Among 11 crystals that contain rubidium, which one has a formation energy of -2.676 eV/atom, within 0.060 eV/atom? I find out with SevenNet-0+D3(BJ) calculations in SevenNet, one crystal at a time. Below is the mean atomic mass of all candidates, known before the search.

```
candidate	structure	mean atomic mass (u)
RbKSn2O3	R-3m	59
CsRbPtI6	F-43m	131
RbAuI3	C2/m	133
RbF	rock salt	52
Rb4Al3GaO8	P-4m2	39
RbLiS	P4/nmm	41
Rb2Sn2O3	R-3m	65
Cs3Rb3Br2O2	Fmmm	85
Rb2GePbO4	C2	64
RbNaF2	R-3m	37
Rb2K3Cl5	C2/m	47
```

In earlier results for crystals that contain rubidium, the mean atomic mass and the formation energy mostly rise together: a higher mean atomic mass usually means a higher formation energy. I let this guide the search.

My first calculation is for RbLiS, which gives -1.329 eV/atom. This is too high, so I take a crystal with a lower mean atomic mass next: RbNaF2, whose mean atomic mass is 37 u. It gives -2.703 eV/atom. With this result I have found the crystal I was looking for.